# Searching films with (11-20) faces for a wanted ionisation energy

Using PBE0@PBE in GPAW, we calculate the ionisation energy of 11 films with (11-20) faces one at a time until one comes to 6.23 eV, within 0.10 eV. The calculations start from structures that had already been relaxed with PBE.

Before starting, we gather the band gaps of the candidates from earlier calculations, as shown in the table below.

| candidate | crystal structure | film | band gap (eV) |
|---|---|---|---|
| Li2NbBiO6(11-20) | R-3 | 7.9 Å | 3.09 |
| MgSiN2(11-20) | P3m1 | 6.2 Å | 3.86 |
| ZnCdTe2(11-20) | R3m | 6.8 Å | 2.99 |
| SrPbCl4(11-20) | R-3m | 5.0 Å | 6.02 |
| SnPbTeS(11-20) | R3m | 4.4 Å | 2.42 |
| YAl2InN4(11-20) | P3m1 | 6.8 Å | 3.16 |
| Ga3AlAs4(11-20) | P3m1 | 10.1 Å | 2.52 |
| Mg3TeSeS(11-20) | P3m1 | 8.6 Å | 3.77 |
| Cs2O(11-20) | R-3m | 10.7 Å | 2.51 |
| Al2SbAs(11-20) | R3m | 10.6 Å | 1.73 |
| CdS(11-20) | wurtzite | 6.3 Å | 3.60 |

Within films with (11-20) faces, earlier results show the band gaps and ionisation energies mostly rising together, with a larger band gap usually meaning a higher ionisation energy. This is what guides our choice.

Our first choice is Li2NbBiO6(11-20). Its ionisation energy is 8.76 eV.

That is too high, so next comes a crystal with a smaller band gap: Al2SbAs(11-20), whose band gap is 1.73 eV. It gives 5.66 eV.

From the last two results, a straight line reaches the target at a band gap of about 1.98 eV. We take SnPbTeS(11-20) (2.42 eV), the nearest remaining candidate, and get 5.43 eV.

The result for SnPbTeS(11-20) moved away from the target, against the rule of thumb, so the band gap is not all that counts. We carry on with the search. To bring the result up, we choose ZnCdTe2(11-20), whose band gap is larger at 2.99 eV. The calculation gives 6.13 eV.

This crystal meets the target of 6.23 eV within the tolerance, which ends the search after four runs.